Calculations with LDA in Quantum ESPRESSO 7.5 are used to determine the share of N replaced by P at which the density of TiTaN2 (P4/mmm) equals 10.00 g/cm³, within 0.10 g/cm³. Calculations are available only at the following settings: 0, 25, 50, 75 and 100 %.

A first calculation at 75 % gives 8.33 g/cm³. Too low so far. The direction cannot be inferred from a single run, so the next run is at 25 %, with a result of 9.99 g/cm³. This meets the target within the tolerance. In total, two runs were needed.